The question here is at which pressure the lattice parameter c of PdTe2 (CdI2 type) reaches 5.2217 Å, within 0.0100 Å. We answer it with r2SCAN calculations in GPAW. Only the settings 0, 2, 4 and 8 GPa can be computed, and the search is restricted to these values.

At 4 GPa, the first calculation gives 5.0297 Å. The result so far is too low, and pressure usually shortens the lattice parameters. On that basis the search continues with 0 GPa, which returns 5.2235 Å.

Since this is within the tolerance, we stop here. If we interpolate between the runs, the setting for exactly 5.2217 Å comes out at about 0.04 GPa.